Which biaxial strain in the (001) plane gives C (diamond) the wanted maximum zone-centre phonon frequency without LO shift

At which biaxial strain in the (001) plane does the maximum zone-centre phonon frequency without LO shift of C (diamond) reach 1285 cm⁻¹, within 4 cm⁻¹? We answer this with PBEsol calculations in Quantum ESPRESSO. The available runs cover -1.5, 0, +1.5 and +3 % and no other settings.

At -1.5 %, the first calculation yields 1347 cm⁻¹. An extreme setting gives the first value, and that value is too high. The search therefore continues on the one remaining side with +1.5 %, which returns 1285 cm⁻¹. This value falls within the tolerance, and the search concludes.